From 9 crystals that contain tin, a crystal with a volume per atom of 23.7 Å³, within 0.3 Å³, is to be found. Candidates are calculated singly with PBE+D3(BJ) in VASP 6.6.1. For each candidate, the known mean atomic mass is given in the following table.

| candidate | structure | mean atomic mass (u) |
|---|---|---|
| SnPbO2 | P4mm | 89.5 |
| SnSe2 | P-3m1 | 92.2 |
| SnCl | wurtzite | 77.1 |
| Sn5Se4S6 | P1 | 73.5 |
| SnS | rock salt | 75.4 |
| BaSnF4 | P4/nmm | 55.3 |
| SnSe2 | P-6m2 | 92.2 |
| SnO2 | P-3m1 | 50.2 |
| Sn5Se6S4 | P1 | 79.7 |

Among crystals that contain tin, a higher mean atomic mass has mostly been found together with a larger volume per atom in earlier calculations, and the search is guided accordingly.

The search starts with SnCl, for which 25.3 Å³ is obtained.

The result is too high. Sn5Se4S6, whose mean atomic mass is lower at 73.5 u, follows and gives 23.8 Å³.

This crystal is therefore the one that was sought, and the search ends.